We search 13 crystals that contain indium for one with a Debye temperature of 214 K. A deviation of up to 8 K is accepted. Each candidate is calculated in turn with PBE+D3(BJ) in CP2K. We already have the mean nearest-neighbour distance of each candidate from earlier calculations. The values are as follows.

```
candidate           mean nearest-neighbour distance (Å)
GaInSb2 (R3m)                                    2.7151
AlInAs2 (P-4m2)                                  2.5157
In4SbP3 (P-43m)                                  2.6097
InSb (wurtzite)                                  2.8410
AlInAsP (Pmm2)                                   2.4526
Ca2LiIn (Heusler)                                3.2972
InBSbN (P3m1)                                    1.9026
AlGaIn2Sb4 (I-42m)                               2.7227
GaInO3 (P6_3/mmc)                                2.0131
InBi (zinc blende)                               2.9364
Ga2In2Bi3As (R3m)                                2.7287
InN (zinc blende)                                2.1811
AlIn2As3 (P3m1)                                  2.5481
```

Within crystals that contain indium, crystals with a larger mean nearest-neighbour distance mostly show a lower Debye temperature. This comes from earlier results. It guides which candidate we try.

We start with InBi. The calculation gives 140 K.

The value lies below the target. So the next candidate should have a smaller mean nearest-neighbour distance. We take In4SbP3, whose mean nearest-neighbour distance is 2.6097 Å. The result is 252 K.

A linear estimate from the last two results points to a mean nearest-neighbour distance of about 2.7205 Å. The closest remaining candidate is AlGaIn2Sb4, with 2.7227 Å. Its result is 216 K.

The result lies within the tolerance. So this is the crystal sought.